The question was at which pressure the band gap of BN (P6_3/mmc) would reach 4.05 eV, within 0.03 eV, and we answered it with PBE+D3(BJ) calculations in the unnamed plane-wave code. Only the settings 0, 1.8, 9, 18, 30, 45 and 60 GPa are admissible for the calculations.

Our first try was at 60 GPa, which came out at 3.64 eV.

That first run, at the outermost setting, gave a value that was too low. Nothing lay past it, so we went the other way to 30 GPa, and the result was 3.86 eV.

Joining the last two results with a straight line pointed to about 4.1 GPa for the target. The run at 1.8 GPa, the nearest available setting, gave 4.16 eV.

From the last two runs, a linear estimate gave about 12.1 GPa. We could not run exactly there, so we took 9 GPa and got 4.04 eV.

The run at 9 GPa gave 4.04 eV, which met the target of 4.05 eV. In all we had made four runs.